A target volume per atom of 10.471 Å³ for TiTaMoC3 (P3m1), within 0.007 Å³, is approached by varying the strain along [0001] under uniaxial stress, with each run computed using r2SCAN in VASP. The search was confined to the discrete settings -3, -2, -1 and 0 %.

At 0 %, a value of 10.567 Å³ is obtained. −1 % was tried next, because the value so far was too high and stretching a crystal usually gives it more volume. It gave 10.516 Å³. From a straight line through the two most recent results, the target is expected at about −1.9 %. At −2 %, the nearest available setting, 10.467 Å³ is obtained. The result falls within the tolerance, and the search was terminated at this point.

The runs are summarized below in chronological order.

| strain (%) | volume per atom (Å³) |
|---|---|
| 0 | 10.567 |
| −1 | 10.516 |
| −2 | 10.467 |